**Target volume per atom in crystals of space group P-3m1**

Which of 10 crystals of space group P-3m1 has a volume per atom within 0.7 Å³ of 23.7 Å³? Candidates are calculated one by one with PBE+D3 in SIESTA. The mean atomic mass is already known for every candidate and is listed below.

| candidate | mean atomic mass (u) |
|---|---|
| Li2SnN2 | 32.12 |
| Mg2SiO4 | 20.10 |
| BaAg2S2 | 83.44 |
| La2O3 | 65.16 |
| BaMg2Sb2 | 85.89 |
| MgH2O2 | 11.66 |
| Lu2O3 | 79.59 |
| CaCd2As2 | 82.95 |
| CaZn2P2 | 46.56 |
| CaCd2Sb2 | 101.68 |

Earlier results for crystals of space group P-3m1 show that those with a higher mean atomic mass mostly have a larger volume per atom. This guides the choice of the next candidate.

1. The search starts with Lu2O3, which gives 12.9 Å³.
2. Since the value is below the target, a crystal with a higher mean atomic mass is chosen next. This is CaCd2Sb2 (101.68 u), which gives 28.1 Å³.
3. On a linear estimate, the target corresponds to a mean atomic mass of about 95.29 u. Among the candidates not yet tried, BaMg2Sb2 is closest with 85.89 u. Its result is 32.2 Å³.
4. The result for BaMg2Sb2 moved away from the target, against the rule of thumb, so mean atomic mass alone does not decide the outcome. The search continues. Since the value is above the target, a crystal with a lower mean atomic mass is chosen next. This is CaCd2As2 (82.95 u), which gives 23.7 Å³.

The value falls inside the tolerance. This is the crystal the search was for.